## Tuning the strain normal to the plane of ScAlN2 (P4/mmm) by biaxial strain in the (001) plane

This experiment determines, with r2SCAN in VASP, the biaxial strain in the (001) plane at which ScAlN2 (P4/mmm) has a strain normal to the plane within 0.200 % of 1.387 %. Calculations can be carried out at the following settings only: -2.4, -1.2, +1.2 and +2.4 %.

Run 1, at −2.4 %, gives 1.730 %. At this stage the result is too high, and a crystal that is stretched in a plane usually gets thinner across it. Setting −1.2 % is therefore run next. It gives 0.844 %. The search ends without a match. Settings −2.4 % and −1.2 % are adjacent, and their results bracket the target of 1.387 %, yet both fall outside the tolerance. The closest is −2.4 %, giving 1.730 %. Linear interpolation between them places the target at about −1.9 %.